There are 11 candidates, all sheets that contain tellurium. The goal is an effective electron mass of 0.085 mₑ, with a tolerance of 0.020 mₑ. Calculations use r2SCAN+D3(BJ) in GPAW 26.7.0, one crystal at a time. Earlier calculations give the minimum direct gap of each candidate:

| candidate | form | minimum direct gap (eV) |
|---|---|---|
| BiSbTeSe2 | 2 layers | 0.9 |
| BiSb3Te5Se | 2 layers | 0.6 |
| Sn4TeSe4S3 | single layer | 1.1 |
| MoTeS | single layer | 1.5 |
| Bi3SbTe6 | single layer | 1.3 |
| Al2TeSe | single layer | 2.5 |
| Mo2TeSe2S | single layer | 1.5 |
| HgPbTe2 | 3 layers | 0.2 |
| W2TeS3 | single layer | 1.7 |
| BiTeI | 2 layers | 1.6 |
| Sb2Te3 | single layer | 1.1 |

Earlier results for sheets that contain tellurium show a trend. Those with a larger minimum direct gap mostly have a larger effective electron mass. This guides the choice.

Bi3SbTe6 is calculated first. It gives 0.111 mₑ.

The result exceeds the target. So the search moves to a smaller minimum direct gap, picking Sb2Te3 (1.1 eV). The result is 0.111 mₑ.

The result is too high. Next is BiSbTeSe2, with a smaller minimum direct gap (0.9 eV). It gives 0.111 mₑ.

Too high. BiSb3Te5Se, with a smaller minimum direct gap of 0.6 eV, comes next. It yields 0.117 mₑ.

Against expectation, BiSb3Te5Se moved the result away from the target. The minimum direct gap does not explain everything. Since the result is too high, the next candidate has a smaller minimum direct gap. This is HgPbTe2, with 0.2 eV. Its result: 0.083 mₑ.

The result matches 0.085 mₑ. This crystal is the answer.